# On the biaxial strain in the (001) plane required for a given minimum direct gap of Ge2SiN4 (P2_1/m)

Calculations with HSE06@PBE, performed in GPAW, are used to determine the biaxial strain in the (001) plane at which Ge2SiN4 (P2_1/m) attains a minimum direct gap of 4.493 eV, to within 0.010 eV. These calculations start from structures that had already been relaxed with r2SCAN. The set of settings at which calculations were possible is limited to 0, +0.5, +1 and +1.5 %.

The first calculation, at 0 %, gives 4.513 eV.
A value that is too high at an extreme setting leaves only one direction open. Accordingly, +1 % was examined next, and it gave 4.408 eV.
Between 0 % and +1 % the value passes through the target. A calculation at +0.5 %, inside this range, gives 4.463 eV.
The search ends without a suitable setting. Although 4.493 eV lies between the results for 0 % and +0.5 %, which are adjacent among the available settings, both fall outside the tolerance. Of these, 0 % comes closest, giving 4.513 eV, and a straight line between the two results would reach the target near +0.20 %.